Which of the point defects in crystals that contain titanium has the wanted defect formation energy?

Using PBEsol in VASP, we calculate the defect formation energy of 11 point defects in crystals that contain titanium one at a time until one comes to 3.0 eV, within 0.7 eV.

The following table summarises what earlier calculations tell us about the outward shift of the neighbours of each candidate.

| candidate | crystal structure | defect | mean outward shift of neighbours (Å) |
|---|---|---|---|
| TiAlCu6 | Pmm2 | Al-on-Ti antisite, cell of 32 atoms | −0.023 |
| TiVO4 | P-42_1m | O vacancy (next to 2 Ti and 1 V), cell of 23 atoms | 0.302 |
| TiS | WC type | S vacancy, cell of 35 atoms | 0.001 |
| TiPt7Si8 | Pm | Ti-on-Pt antisite (site 3 of 7), cell of 32 atoms | 0.002 |
| ZrTiPb2O6 | Pmm2 | O vacancy (next to 2 Ti), cell of 29 atoms | 0.194 |
| ZrHf2TiO8 | P-42m | Hf vacancy, cell of 23 atoms | 0.237 |
| Ti5CN4 | C2/m | C-on-N antisite (site 2 of 2), cell of 30 atoms | −0.010 |
| HfTiO4 | I-4m2 | Hf vacancy, cell of 29 atoms | 0.163 |
| Ti3GeO8 | Pm | O vacancy (site 4 of 8), cell of 23 atoms | 0.041 |
| ZrTi2Pb3O9 | Pm | Pb vacancy (6-fold site), cell of 29 atoms | 0.253 |
| Ti3CN2 | I4/mmm | Ti vacancy (next to 4 C and 2 N), cell of 29 atoms | 0.040 |

Earlier results for point defects in crystals that contain titanium show that those with a larger outward shift of the neighbours mostly have a higher defect formation energy, and we use this to guide the choice.

1. The Ti vacancy in Ti3CN2 goes first, with a defect formation energy of 6.4 eV.
2. Too high, so we move to a smaller outward shift of the neighbours and try the Al-on-Ti antisite in TiAlCu6 (−0.023 Å). Its result is −0.6 eV.
3. Going by a linear estimate through the last two results, the target lies at an outward shift of the neighbours near 0.009 Å. Among the remaining crystals, the Ti-on-Pt antisite in TiPt7Si8 is closest with 0.002 Å, and it gives 0.4 eV.

After three runs, the search stops without finding the crystal. The rule behind the search places its outward shift of the neighbours between 0.002 Å and 0.040 Å, and no candidate left untried has a value there. The nearest we came was the Ti-on-Pt antisite in TiPt7Si8, with 0.4 eV.